We want the pressure at which AlGaSbN (R3m) has a lattice parameter c of 23.930 Å, to within 0.060 Å. To find it we run PBE+D3(BJ) in VASP 6.6.1 at several settings. Runs are possible only at 0, 2, 4 and 8 GPa.

A first calculation at 2 GPa yields 24.669 Å.

Our last value was too high, and since pressure usually shortens the lattice parameters, we know where to look next. The run at 8 GPa gives 23.904 Å.

That is within the tolerance, so the search ends here.